To find the pressure that brings the lattice parameter a of LaNbAlPbO6 (F-43m) to 7.63 Å within 0.01 Å, a series of r2SCAN calculations was run in the unnamed plane-wave code. Calculations are, however, available only at 0, 5, 10 and 20 GPa, so the answer must be drawn from these settings alone.

The calculation at 5 GPa returns 7.78 Å.

20 GPa is the setting taken next. The reasoning is straightforward: the value is at present too high, and pressure usually shortens the lattice parameters. At 20 GPa the calculation gives 7.63 Å.

This falls within the tolerance, and the search concludes after two runs.